# Effective electron mass search among crystals that contain selenium

Search among 12 crystals that contain selenium for an effective electron mass of 0.211 mₑ (tolerance 0.020 mₑ). Each candidate run separately, GLLB-SC in GPAW. Before the runs, all structures had been relaxed with r2SCAN. Earlier calculations give the following minimum direct gap for the candidates.

| candidate | structure | minimum direct gap (eV) |
|---|---|---|
| MgCdHgSe3 | P3m1 | 1.0 |
| ZnCdSeS | Pm | 1.9 |
| Cd5PbSe4S2 | Cm | 2.1 |
| Mg4TeSe3 | P-43m | 4.3 |
| PbSe | rock salt | 1.0 |
| Zn4Te2SeS | P-42m | 1.8 |
| MgPbSeS | Pmm2 | 2.8 |
| Ga2HgSe4 | I-4 | 1.8 |
| Ca2MgSe3 | P-3m1 | 4.8 |
| ZnCd3Te2Se2 | Amm2 | 1.1 |
| Ge2Bi2Se5 | Cm | 1.0 |
| BeSe | P4_2/mnm | 5.1 |

Earlier results for crystals that contain selenium show that a larger minimum direct gap mostly goes with a larger effective electron mass. This guides the choice of candidates here.

Run 1, ZnCdSeS: effective electron mass 0.141 mₑ. To bring the result up, MgPbSeS is calculated next, with a larger minimum direct gap of 2.8 eV. It gives 0.486 mₑ. Linear estimate puts the minimum direct gap at about 2.1 eV, so Cd5PbSe4S2 (2.1 eV) is next. It gives 0.225 mₑ. This is the crystal sought. Search closed.